Finding the right strain along [001] under uniaxial stress for a target mean nearest-neighbour distance of MgSc2S4 (spinel)

We want to find the strain along [001] under uniaxial stress at which MgSc2S4 (spinel) has a mean nearest-neighbour distance of 2.4792 Å, to within 0.0005 Å. The calculations use PBEsol in VASP. In this set of calculations, runs are possible at -1.5, 0, +1.5 and +3 % and nowhere in between.

Starting at 0 %, we obtain 2.4738 Å.

The current value is too low. From physics, stretching a crystal usually moves its atoms apart, so the search moves on to +1.5 %. The result is 2.4760 Å.

Drawing a straight line through the last two results, we expect the target at about +3.7 %. At +3 %, the nearest setting we can use, the result is 2.4790 Å.

That meets the target, so we stop after three runs.